Search for the thickness of a hydrogen-capped film with (111) faces that gives Si (diamond) a target minimum direct gap

At which thickness of a hydrogen-capped film with (111) faces does Si (diamond) have a minimum direct gap of 2.07 eV? A deviation of up to 0.02 eV is accepted. The search uses r2SCAN calculations run in VASP. The geometries come from a prior relaxation with PBEsol. Only the settings 6.3, 9.4, 12.5 and 15.7 Å are available for runs.

A first run at 6.3 Å gives 2.37 eV.

The first run used a setting at one end of the range. Its result was too high. Only settings on one side now remain. The next run uses 12.5 Å. It gives 2.08 eV.

At 12.5 Å the value is 2.08 eV. This is close enough to 2.07 eV. In total, two runs were made.